Which of 13 crystals of space group P6_3/mcm has a formation energy of −3.52 eV/atom, within 0.10 eV/atom? Formation energy is calculated one candidate at a time with LDA in VASP. The mean nearest-neighbour distance of each candidate is known from earlier calculations.

```
candidate,mean nearest-neighbour distance (Å)
Nb5C6,2.184
Nb5P6,2.475
Hf3Nb2Ga3,2.691
Nb5Si3,2.580
Zr5Si3,2.712
Ta3PbS6,2.489
Nb5N6,2.129
Ta3MnS6,2.320
In2Si3O9,1.702
Hf5Si3,2.675
Lu2Si3O9,1.709
Y2Si3O9,1.716
Ti5Si3,2.524
```

In earlier results for crystals of space group P6_3/mcm, the formation energy is mostly higher when the mean nearest-neighbour distance is larger. This is used to pick candidates.

1. The first candidate, Hf5Si3, gives −0.81 eV/atom.
2. The result is too high, so Y2Si3O9 follows, its mean nearest-neighbour distance smaller at 1.716 Å. Result −3.48 eV/atom.

This crystal meets the target of −3.52 eV/atom within tolerance. Search ends.